What strain along [010] under uniaxial stress gives BaZrHfPbO6 (Pmmm) the volume per atom we want?

At which strain along [010] under uniaxial stress does the volume per atom of BaZrHfPbO6 (Pmmm) reach 14.60 Å³, give or take 0.01 Å³? Calculations with MACE-MPA-0+D3(BJ) in MACE can answer that. Runs are possible at -2, -1, 0, +1 and +2 %, and at no other settings.

We start at 0 % and get 14.66 Å³. The value so far is too high. Since stretching a crystal usually gives it more volume, the next setting to try is -2 %, which gives 14.54 Å³. The last two runs, joined by a straight line, reach the target at roughly -1.0 %. So the next run is at -1 %, the nearest setting available, giving 14.60 Å³. This is close enough to the target of 14.60 Å³, and the search stops.